Locating the biaxial strain in the (0001) plane at which NiSe2 (CdI2 type) reaches a target volume per atom

The aim is to find the biaxial strain in the (0001) plane that brings the volume per atom of NiSe2 (CdI2 type) to 17.58 Å³, within 0.03 Å³. We answer this with r2SCAN+D3(BJ) in VASP. The available settings are limited to -2.4, -1.2, 0, +1.2 and +2.4 %.

We start at +2.4 % and obtain 18.20 Å³. The current value is too high. Since stretching a crystal usually gives it more volume, the next run uses 0 % and gives 17.87 Å³. From a straight line through the two most recent runs, the target lies at roughly -2.1 %. At -2.4 %, the closest available setting, we find 17.58 Å³. This value is within the tolerance, which ends the search.

The table that follows gives each run described above, in chronological order.

```
strain (%),volume per atom (Å³)
2.4,18.20
0,17.87
-2.4,17.58
```